Tuning the mean nearest-neighbour distance of SiGe (Pmma) by biaxial strain in the (100) plane

Calculations with PBEsol in Quantum ESPRESSO serve to establish the biaxial strain in the (100) plane at which SiGe (Pmma) attains a mean nearest-neighbour distance of 2.3703 Å, within 0.0020 Å. The available runs are restricted to the settings -3, -2, -1 and 0 %.

A first calculation at 0 % gives 2.3814 Å. It is known that stretching a crystal usually moves its atoms apart. With the present value too high, the appropriate next setting is -2 %, and it gives 2.3593 Å.

Drawing a straight line through the two most recent results gives about -1.0 % for the target. The run at -1 %, the nearest available setting, gives 2.3701 Å. The value is within the tolerance of the target, so the search stops here, after three runs in total.